# Volume per atom of Ca2H2BrCl (P4mm) as a function of biaxial strain in the (001) plane

We want the biaxial strain in the (001) plane at which Ca2H2BrCl (P4mm) has a volume per atom of 17.848 Å³, to within 0.005 Å³. The runs below use optB88-vdW in SIESTA. Keep in mind that the calculations are available at -3, -2, -1 and 0 % and at no other settings.

Starting at 0 %, we obtain 17.919 Å³.

The current value is too high, and stretching a crystal usually gives it more volume. This points to -2 % as the next setting. The run gives 17.849 Å³.

This is acceptably close to the target of 17.848 Å³, so the search is complete.